At which biaxial strain in the (001) plane does the mean nearest-neighbour distance of Ni2SiGe (P2_1) come to 2.3526 Å, within 0.0020 Å? We run PBEsol calculations in VASP 6.6.1 to find out. At present the workflow accepts just the settings -2, -1, 0, +1 and +2 %.

The first run, at +1 %, gives 2.3706 Å. The result so far is too high. Since stretching a crystal usually moves its atoms apart, the search moves to -1 %, which gives 2.3533 Å. That meets the tolerance, and the search for 2.3526 Å ends here.